Problem: at which biaxial strain in the (001) plane does the Drude plasma energy of YSe (rock salt) reach 6.55 eV, to within 0.02 eV? We answer this with r2SCAN calculations in the unnamed plane-wave code. Keep in mind that calculations are available only at -2, -1, 0, +1 and +2 %, so the answer has to be one of these settings.

We start at 0 % and obtain 6.47 eV. Too low. To learn which direction helps, we make a second run at +1 % and obtain 6.37 eV. From the last two runs, a linear estimate gives roughly −0.8 %. The closest available choice is −1 %, where we find 6.56 eV. That is close enough to the target of 6.55 eV, and the search ends after three runs.